For Ta2VC3 (P-3m1), which strain along [0001] under uniaxial stress gives a density of 11.83 g/cm³ within 0.01 g/cm³? Calculations with PBE in VASP decide. Runs can be made only at -2.4, -1.6, -0.8 and 0 %.

Run 1 (0 %): 11.79 g/cm³.

It is known that stretching a crystal usually lowers its density. With the value too low, the search moves to -0.8 %, which gives 11.83 g/cm³. This is within the tolerance, and the search ends.